Target: a mean nearest-neighbour distance of 2.268 Å for Co4Si3Ge (R3), to within 0.001 Å. Variable: pressure. Calculations: PET-OMAD-S+D3(BJ), UPET. Calculations are available only at 0, 3, 6 and 12 GPa.

The first run, at 0 GPa, gives 2.296 Å. It is known that pressure usually brings the atoms closer together. As the value so far is too high, the search continued with 3 GPa. The result was 2.288 Å.

The straight line through the previous two results meets the target at roughly 10.5 GPa, so the next run is at 12 GPa, the closest setting available. It gives 2.267 Å. This satisfies the tolerance for the target value 2.268 Å, and the search ends after three runs.